We look for the pressure at which MnFe3CoNi3 (Pmm2) has a lattice parameter c of 5.337 Å. A result within 0.006 Å of this counts as a match. All runs use PBEsol in the unnamed plane-wave code. To answer this, we work with a short list of settings: 0, 3, 6 and 9 GPa. No other settings can be used for the runs.

We begin at 0 GPa. This first run gives 5.453 Å.

At this point the result is too high. Here a basic fact helps us: pressure usually shortens the lattice parameters. Following it, we choose 3 GPa for the next run and obtain 5.415 Å.

The last two runs define a straight line, and that line reaches the target near 9.2 GPa. The closest setting on offer is 9 GPa. It gives 5.333 Å.

This is close enough to the target of 5.337 Å, so the search ends after three runs.